Calculations with PBE in GPAW 26.7.0 are used to find out at which pressure the volume per atom of Sr3BiAs (Pm-3m) equals 38.822 Å³, to within 0.200 Å³. No run can be made at settings other than 0, 1.5, 3 and 4.5 GPa.

The search starts at 0 GPa, where the result is 40.693 Å³. A result that is too high can be corrected with a known relation, namely that pressure lowers the volume per atom. Following it, the search continues at 1.5 GPa, which gives 38.799 Å³. With this result inside the tolerance, the workflow stops, having used two runs in total.